The search covers 12 hafnium vacancies and stops at one whose defect formation energy is 16.2 eV, within 0.2 eV. Calculations use MACE-MPA-0 in MACE 0.3.16, one candidate per run.

Earlier calculations provide the outward shift of the neighbours for the candidates as follows.

| candidate | crystal structure | defect | mean outward shift of neighbours (Å) |
|---|---|---|---|
| HfRu | Cmmm | Hf vacancy, −2% biaxial strain in the (110) plane, cell of 31 atoms | −0.03 |
| ZrHf | WC type | Hf vacancy, cell of 35 atoms | 0.01 |
| HfMoC | Pnma | Hf vacancy, cell of 23 atoms | 0.01 |
| Hf2CrCN2 | P3m1 | Hf vacancy (next to 3 C and 3 N), cell of 23 atoms | 0.04 |
| ZrHf4N5 | R-3m | Hf vacancy (site 1 of 2), cell of 39 atoms | 0.09 |
| ZrHfCN | R3m | Hf vacancy, cell of 27 atoms | 0.13 |
| ZrHf6InN8 | Fm-3m | Hf vacancy, cell of 31 atoms | 0.07 |
| Hf2PN | R-3m | Hf vacancy, cell of 27 atoms | 0.10 |
| Hf | fcc | Hf vacancy, cell of 26 atoms | 0.04 |
| Hf4C3N | Pm-3m | Hf vacancy (next to 6 C), cell of 31 atoms | 0.07 |
| ScHf6N8 | Fm-3m | Hf vacancy, cell of 29 atoms | 0.11 |
| ZrHf3O8 | Pmm2 | Hf vacancy (site 2 of 2), cell of 23 atoms | 0.27 |

Earlier results for hafnium vacancies show that those with a larger outward shift of the neighbours mostly have a higher defect formation energy. The search uses this to choose the next candidate.

The first run, for the Hf vacancy in HfMoC, yields a defect formation energy of 3.8 eV. Since the value is below the target, a crystal with a larger outward shift of the neighbours is chosen next. This is the Hf vacancy in ZrHf3O8, at 0.27 Å, and it gives 16.2 eV. With this value inside the tolerance, the crystal is the one sought, and the workflow finishes after two runs.